Using PET-OMat-S+D3(BJ) in UPET, the longitudinal speed of sound was calculated for one candidate at a time, to find which of 11 crystals that contain calcium reaches 3.2 km/s, within 0.2 km/s. We already know the mean atomic mass for all candidates, as shown below.

| candidate | structure | mean atomic mass (u) |
|---|---|---|
| Ca6GeO8 | Fm-3m | 29.41 |
| Cs2Ca2Br5Cl | I4/mmm | 78.09 |
| CaSc2Te2Se2 | P2/m | 77.59 |
| Sr2CaGa3Sn3H3 | R3 | 65.30 |
| CaLiSb | P4/nmm | 56.26 |
| SrCa2MgSi2 | Pmc2_1 | 41.38 |
| CaMg2S3 | P-3m1 | 30.81 |
| Ca2Ti2MnO8 | C2/m | 27.60 |
| Cs5SrCaP3 | I-4m2 | 88.52 |
| BaCa2AsP | P4mm | 64.68 |
| Ca6SeS5 | P-62m | 39.98 |

Earlier data on crystals that contain calcium point the way here. Those with a higher mean atomic mass mostly show a lower longitudinal speed of sound.

The first candidate is Ca2Ti2MnO8, whose longitudinal speed of sound comes out at 7.3 km/s.

Since the value is too high, the next candidate should have a higher mean atomic mass. That is Cs2Ca2Br5Cl, at 78.09 u, and it yields 3.3 km/s.

This crystal meets the target of 3.2 km/s and is the one we wanted. The search took two runs.